Minimum optical phonon frequency of ScAlN2 (P3m1) as a function of pressure

The question considered here is at which pressure the minimum optical phonon frequency of ScAlN2 (P3m1) reaches 206.6 cm⁻¹, to within 0.5 cm⁻¹. It is answered by calculations with PBE in VASP. Only the settings 0, 4, 8 and 12 GPa are accessible to calculation.

Starting at 0 GPa, one obtains 201.9 cm⁻¹. A value that is too low at the extreme setting used first confines the search to one side. Accordingly, the next run is made at 8 GPa and gives 206.5 cm⁻¹. The result is thus close enough to the target, and the search is complete after two runs.